## Picking a crystal from crystals that contain indium by its elastic constant C12

Among 10 crystals that contain indium, we look for one with an elastic constant C12 of 54.17 GPa, to within 4.00 GPa. Calculations use LDA in GPAW 26.7.0, one candidate per run. Earlier calculations give the following values of volume per atom for the candidates:

```
candidate           volume per atom (Å³)
Al2InP3 (P3m1)                      21.5
AlIn2AsP2 (I-4m2)                   23.8
InPt3 (Cu3Au type)                  15.5
AlGaIn2Sb4 (P-42m)                  30.5
LaIn (CsCl type)                    28.5
HfInAg2 (Heusler)                   17.9
CaIn (CsCl type)                    26.0
AlGaInAs3 (P3m1)                    23.9
Al2InAs2P (I-4m2)                   23.0
Al3InSb4 (P-4m2)                    29.5
```

We choose candidates with one rule in mind: in earlier results for crystals that contain indium, those with a larger volume per atom mostly had a lower elastic constant C12.

The first candidate is AlGaIn2Sb4, with an elastic constant C12 of 39.30 GPa. Because the result is too low, Al3InSb4 is calculated next. Its volume per atom of 29.5 Å³ is smaller, and it yields 24.79 GPa. Contrary to the rule of thumb, Al3InSb4 takes us further from the target. The volume per atom is clearly not the only factor, and we continue. Because the result is too low, CaIn is calculated next. Its volume per atom of 26.0 Å³ is smaller, and it yields 36.74 GPa. The linear estimate from the last two results points to a volume per atom near 20.9 Å³. The nearest remaining crystal is Al2InP3 (21.5 Å³), which gives 53.59 GPa. This is the crystal we were looking for, so the search ends here.